# Selecting from crystals that contain carbon by band gap

The candidates are 9 crystals that contain carbon. The goal is a band gap of 2.019 eV, within 0.080 eV. Each candidate is calculated separately with r2SCAN+D3(BJ) in GPAW.

For each candidate, the volume per atom is already known from earlier calculations. The table shows these values.

```
candidate  structure  volume per atom (Å³)
GeC        NiAs type                 10.33
CuH4C5SN3       P2_1                 11.12
SiAs2C        Pmn2_1                 16.94
SnC         P6_3/mmc                 22.59
SiCN2         Pmn2_1                  8.89
CO2           P6_322                  8.65
Mg3BeC2        Pn-3m                 11.60
TaSbC2        P6_3mc                 18.30
Ti2CS2        I4/mmm                 17.32
```

In earlier results for crystals that contain carbon, the volume per atom and the band gap mostly move in opposite directions. Candidates with a larger volume per atom are therefore expected to have a smaller band gap. This guides the choice.

1. The search starts with CuH4C5SN3. The result is 1.477 eV.
2. The result lies below the target. The search moves to a smaller volume per atom. The next candidate is GeC, with 10.33 Å³. It yields 0.000 eV.
3. GeC breaks the expected tendency. Its result is further from the target than before. The volume per atom is therefore not the only factor. Since the value is too low, the next crystal needs a smaller volume per atom. CO2 has a volume per atom of 8.65 Å³. Its calculated value is 6.234 eV.
4. The last two results define a straight line in volume per atom. This line meets the target near 9.79 Å³. SiCN2 is nearest to that, at 8.89 Å³, and gives 2.009 eV.

This crystal is the one that was looked for. The search ends here.